## Finding the biaxial strain in the (0001) plane at which SiC (P-6m2) reaches a target minimum direct gap

For SiC (P-6m2), we look for the biaxial strain in the (0001) plane that brings the minimum direct gap to 1.983 eV, allowing a deviation of 0.008 eV, and we do so by running LDA calculations in CP2K. The calculations, however, can be carried out only at -1.5, -1, -0.5 and 0 %, so any answer has to come from among these settings.

Starting at 0 %, we obtain 1.836 eV.
The first run was made at one end of the range of settings, and its value came out too low. Only settings on one side of it are left to try, so we turn next to −0.5 %, which gives 1.885 eV.
By a linear estimate from the last two runs, the target should lie at about −1.50 %. The run at −1.5 %, the nearest setting available, gives 1.988 eV.
Since this is within the tolerance of the target, the search ends at this point.